### Candidates among crystals of space group P4/mmm for a wanted transverse speed of sound

The question was which of these 12 crystals of space group P4/mmm has a transverse speed of sound of 3.485 km/s, give or take 0.100 km/s. I ran the candidates one by one with SevenNet-0 in SevenNet 0.13.0. Below is what earlier calculations give for the volume per atom of each candidate.

```json
[
  {"candidate": "FeNi6Pt", "volume per atom (Å³)": 11.543},
  {"candidate": "NiPt2W", "volume per atom (Å³)": 14.525},
  {"candidate": "Sr3HfSn2O9", "volume per atom (Å³)": 14.015},
  {"candidate": "SnPb3Se4", "volume per atom (Å³)": 29.530},
  {"candidate": "SrCaTi2O6", "volume per atom (Å³)": 12.017},
  {"candidate": "Ba2ZrNbO6", "volume per atom (Å³)": 14.922},
  {"candidate": "La3Al2FeO9", "volume per atom (Å³)": 11.482},
  {"candidate": "Mg6InSn", "volume per atom (Å³)": 22.787},
  {"candidate": "NaBi", "volume per atom (Å³)": 29.154},
  {"candidate": "HfTiN2", "volume per atom (Å³)": 10.737},
  {"candidate": "La2AlRuO6", "volume per atom (Å³)": 11.879},
  {"candidate": "AlRu2Si", "volume per atom (Å³)": 12.994}
]
```

The choice follows a trend seen for crystals of space group P4/mmm: where the volume per atom is larger, the transverse speed of sound is mostly lower.

The first run was for NaBi. It gave a transverse speed of sound of 1.082 km/s.

That falls short. A crystal with a smaller volume per atom should help, so I ran Sr3HfSn2O9, whose volume per atom is 14.015 Å³. It gave 3.605 km/s.

A linear estimate from the last two results points to a volume per atom near 14.735 Å³. The closest remaining candidate is Ba2ZrNbO6 (14.922 Å³). The result was 3.481 km/s.

That matches 3.485 km/s within the tolerance. This is the one. It took three runs.